NiSi2 (fluorite) and shear strain between [110] and [001]: a step-by-step search for a wanted mean nearest-neighbour distance

In this example we want to find the shear strain between [110] and [001] at which the mean nearest-neighbour distance of NiSi2 (fluorite) comes to 2.295 Å, within 0.002 Å. We answer this with calculations using r2SCAN in the unnamed plane-wave code. Only 0, +2.25, +4.5 and +6.75 % are available as settings for the runs, and any answer must be chosen from among them.

To get started, we calculate at 0 % and obtain 2.331 Å. Since the first run sat at the edge of the available settings and its value was too high, all remaining candidates lie on one side. Of these, +4.5 % comes next, and it gives 2.305 Å.

The last two runs define a straight line that crosses the target at around +6.2 %. At +6.75 %, the closest setting to that, the result is 2.294 Å. This is close enough to 2.295 Å to count as a match, so no further runs are needed. In total we made three runs.